At which shear strain ε_xy does the energy above the undeformed crystal of ZnS (zinc blende) come to 3.6 meV/atom, within 0.2 meV/atom? Calculations with LDA in the unnamed code answer the question. A run is possible at +0.29, +0.57, +0.86, +1.14, +1.43, +1.71 and +2 %, and at no setting in between or beyond.

Starting at +0.86 %, the calculation gives 0.9 meV/atom.

Because the value is too low and the energy rises as the crystal is deformed further, the search chooses +1.71 % next. That run returns 3.5 meV/atom.

The result is close enough to the target, and no further run is needed.